The aim is to find the pressure that gives Co4RuSi10 (C2/m) a lattice parameter a of 12.132 Å, to within 0.010 Å. Runs with PBE in VASP 6.6.1 settle the question. Runs are available only at the following settings: 0, 2, 4 and 8 GPa.

Starting at 2 GPa, the calculation gives 12.167 Å.

Going to 8 GPa is the natural next step, because the value is too high and pressure usually shortens the lattice parameters. The run at 8 GPa gives 11.983 Å.

From a straight line through the two latest results, the target should be reached at roughly 3.1 GPa. At 4 GPa, the nearest setting available, the result is 12.103 Å.

Here the search runs out of settings. The result for 2 GPa and the result for 4 GPa sit on either side of 12.132 Å, but neither is within the tolerance. Of the two, 4 GPa comes closest with 12.103 Å. Joining the two results with a straight line reaches 12.132 Å near 3.1 GPa.